Using VASP 6.6.1 at the r2SCAN level, we calculate the effective electron mass of 12 crystals that contain aluminium one at a time until a value of 0.35 mₑ, within 0.02 mₑ, is found. The table below gives the minimum direct gap of each candidate, taken from previous calculations.

```
candidate    structure  minimum direct gap (eV)
Al2O3              R3m                      5.1
AlGa2As3            Cm                      1.2
Al5AsP3N           R3m                      0.4
Al2In3As3P2         Cm                      1.4
NaAlSiO4          P6_3                      4.8
AlB4N5             R3m                      4.7
Al2GaIn2N5       I-4m2                      1.4
BeAl2C2          P-3m1                      3.4
Mg2AlCuS4        I-42m                      2.6
ScAl2InO6           R3                      4.2
AlPO4           P6_422                      6.3
Al5InSb5As          Cm                      1.0
```

Previous results for crystals that contain aluminium reveal a positive correlation: those with a larger minimum direct gap mostly exhibit a larger effective electron mass. This informs the order of evaluation. We begin with Mg2AlCuS4, for which the effective electron mass is 0.25 mₑ. As this falls short of the target, a crystal with a larger minimum direct gap is chosen next: BeAl2C2, with 3.4 eV, which gives 0.36 mₑ. This crystal thus satisfies the target, and the search ends after two runs in total.